Calculations with PBEsol (unnamed code) were run on one candidate after the other to find which of 12 crystals that contain indium has an effective hole mass of 1.55 mₑ, with a tolerance of 0.07 mₑ.

For reference, the table below lists the minimum direct gap of all candidates, taken from earlier calculations.

```
candidate	minimum direct gap (eV)
AlGa2In3P6 (P3m1)	0.6
Al3In3SbAs3P2 (P31m)	0.7
ScAl2InO6 (R3)	3.5
ScAl2InO6 (P2_1/c)	2.6
AlGaIn2O6 (Cm)	1.5
ScIn2BN4 (Cm)	0.7
GaInS3 (R3c)	0.5
GaIn4P5 (R3m)	0.5
La2ScInO6 (R-3)	4.4
AlGa2In3P6 (C222)	1.2
Al2In3SbP4 (Cm)	0.8
Be2InCuS4 (I-42m)	1.6
```

For crystals that contain indium, earlier results indicate that the effective hole mass is mostly larger where the minimum direct gap is larger. This relation was used to choose candidates.

Calculation starts with AlGa2In3P6 (P3m1), which gives 0.25 mₑ.

Since the value falls short, a candidate with a larger minimum direct gap comes next. That is ScAl2InO6 (P2_1/c) (2.6 eV), which gives 1.46 mₑ.

Below target. Next is ScAl2InO6 (R3), chosen for its larger minimum direct gap (3.5 eV), with the result 1.98 mₑ.

Based on the results so far and the rule guiding the search, the sought crystal should have a minimum direct gap between 2.6 eV and 3.5 eV. None of the untried candidates falls in this interval, so the search ended without a match after three runs. The closest result was that of ScAl2InO6 (P2_1/c), at 1.46 mₑ.